Finding the pressure at which GaInTeSe2 (R3m) reaches a target lattice parameter c

For GaInTeSe2 (R3m), the question was which pressure would bring the lattice parameter c to 26.133 Å, within 0.040 Å. Runs with PBE+D3(BJ) in GPAW 26.7.0 were made to settle it. Calculations were limited to the settings 0, 1, 2 and 3 GPa.

Starting at 0 GPa, we found 26.934 Å.

At this stage the value was too high. It is known that pressure usually shortens the lattice parameters. The search therefore continued with 1 GPa, and the result was 26.605 Å.

The linear estimate from the last two runs was about 2.4 GPa. The closest setting available was 2 GPa, and it gave 26.349 Å.

A straight line through the last two runs reached the target at about 2.8 GPa. The nearest available setting was 3 GPa, which gave 26.142 Å.

With the result inside the tolerance around the target of 26.133 Å, the search finished after four runs.